Screening crystals of space group P-1 for a target maximum zone-centre phonon frequency without LO shift

Among 12 crystals of space group P-1, one with a maximum zone-centre phonon frequency without LO shift of 419.84 cm⁻¹ (tolerance 100.00 cm⁻¹) is sought. Candidates are calculated one after the other with PET-MAD-S 1.6+D3(BJ) in UPET 0.3.1.

The following table lists the volume per atom of each candidate, taken from earlier calculations.

| candidate | volume per atom (Å³) |
|---|---|
| H15C14SO | 9.450 |
| H6C14SN2OF2 | 11.286 |
| H5C9SClO | 11.151 |
| P2S3 | 22.845 |
| HgH4C3NF2 | 9.904 |
| Re3S4Cl | 20.297 |
| Bi6Te3Se4S2 | 30.110 |
| HgH4C3I2N | 17.735 |
| SnAs2H22C16Br6F2 | 13.698 |
| H2C6S2I2O | 17.204 |
| H6Se4C13 | 13.943 |
| H2C11OF4 | 10.650 |

Since earlier results for crystals of space group P-1 show that a larger volume per atom mostly goes with a lower maximum zone-centre phonon frequency without LO shift, the volume per atom serves as a guide in this search.

1. For H6Se4C13, the first crystal calculated, the result is 3222.97 cm⁻¹.
2. That is above the target, so we choose Bi6Te3Se4S2, whose volume per atom of 30.110 Å³ is larger. It gives 223.57 cm⁻¹.
3. Since the value is too low, the next candidate is P2S3, with a smaller volume per atom of 22.845 Å³. Its result is 475.74 cm⁻¹.

This is the crystal that was looked for, so the search ends here.